There are 13 crystals that contain antimony to choose from. We look for one with a shear modulus of 67.30 GPa, within 2.00 GPa. The shear modulus is calculated with MACE-MPA-0 in MACE 0.3.16, one candidate at a time.

We start from known values. The table shows the formation energy of each candidate, taken from earlier calculations.

| candidate | formation energy (eV/atom) |
|---|---|
| AlGa3SbN3 (P3m1) | -0.503 |
| Ca3Cu3SbAsP (P-6) | -0.630 |
| Ru3Sb (Pmmn) | 0.126 |
| AlGa3SbAs3 (Amm2) | -0.299 |
| TaSbO5 (Cc) | -2.228 |
| Al2In2Sb2PN (P3m1) | -0.121 |
| AlCuSb2P2 (C2) | 0.030 |
| Al4Sb2AsP (I-4) | -0.330 |
| ScNiSb (half-Heusler) | -0.906 |
| Li9SbAs2 (Immm) | -0.663 |
| In4AuPdSb4 (C222) | -0.125 |
| Al2Ga2InSb5 (Imm2) | -0.152 |
| AlGa2Sb3As4P2 (Cm) | -0.092 |

The choice is guided by earlier results for crystals that contain antimony. In those, the formation energy and the shear modulus mostly move in opposite directions. A higher formation energy therefore points to a lower shear modulus. We begin with AlCuSb2P2, which gives 20.60 GPa. The result is below the target. The next candidate should have a lower formation energy. We take Li9SbAs2, whose formation energy is -0.663 eV/atom. It gives 28.47 GPa. Too low. We move to a lower formation energy and choose TaSbO5 (-2.228 eV/atom). The result is 79.87 GPa. Too high. We move to a higher formation energy and choose ScNiSb (-0.906 eV/atom). The result is 66.50 GPa. The tolerance is met. We have found the crystal we were looking for.